The maximum zone-centre phonon frequency without LO shift of crystals that contain barium: a screening

Among 10 crystals that contain barium, we look for one that reaches a maximum zone-centre phonon frequency without LO shift of 660.0 cm⁻¹, within 8.0 cm⁻¹, calculating each candidate with MACE-MPA-0 in MACE 0.3.16. We know the bulk modulus of each candidate from earlier calculations, and the table shows these values.

```
candidate   structure  bulk modulus (GPa)
Ba2ZrRuO6       Fm-3m              161.96
BaY2FeO6          R-3               73.22
Ba2ZrNbO6       Fm-3m              150.07
Ba3HfSn2O9       Cmmm              139.38
BaZr2PbO6      P4/mmm              156.14
Ba2TaAsO6       Fm-3m              140.49
Ba2SnPbO6       Fm-3m              119.98
Ba2BiPO6        Fm-3m              130.14
Ba4TeSe3        Pm-3m               35.40
Ba3Ru2SnO9      P-3m1              137.32
```

Earlier results for crystals that contain barium show that those with a higher bulk modulus mostly have a higher maximum zone-centre phonon frequency without LO shift, and this guides the choice of the next candidate.

1. The search starts with Ba4TeSe3, whose maximum zone-centre phonon frequency without LO shift comes out as 121.8 cm⁻¹.
2. This is too low, so the next candidate has a higher bulk modulus: BaZr2PbO6, with 156.14 GPa. It gives 725.4 cm⁻¹.
3. From a straight line through the last two results, the target corresponds to a bulk modulus of about 143.06 GPa. Of the crystals left, Ba2TaAsO6 (140.49 GPa) fits best and returns 718.9 cm⁻¹.
4. This is too high, so the next candidate has a lower bulk modulus: Ba2BiPO6, with 130.14 GPa. It gives 664.3 cm⁻¹.

The crystal thus fulfils the condition, and the search ends after four runs.